We look for the biaxial strain in the (111) plane at which MgO (rock salt) has a band gap of 6.445 eV. A deviation of up to 0.020 eV is accepted. Each run is an LAK calculation with VASP 6.6.1. Runs can be done at -3.6, -2.4, -1.2 and 0 % and nowhere else. Any answer has to come from one of these settings.

At 0 %, the first calculation gives 5.945 eV.

Run one sat at the edge of the available settings. The value it gave was too low. So the search can only move one way from here. Next up is −1.2 %, which gives 6.119 eV.

A linear estimate from the last two points puts the target near −3.4 %. We run −3.6 %, the closest setting. It gives 6.439 eV.

The result falls within the tolerance. The search is done, with three runs in total.